At what biaxial strain in its plane does CrGeTe3 (single layer) reach an ionisation energy of 5.01 eV, within 0.02 eV? To find out, I run calculations with PBEsol in Quantum ESPRESSO. Runs are possible only at the following settings: 0, +0.8, +1.6 and +3.2 %.

Starting at 0 %, the calculation gives 4.89 eV. Only one direction is open now. The first run used the setting at the edge of the range and fell short, so the next run uses +1.6 %. Its result is 5.10 eV. A linear estimate from the last two points puts the target near +0.91 %. I run at +0.8 %, the closest setting, and get 5.00 eV. The result is within the tolerance, so no further runs are needed. The search took three runs in total.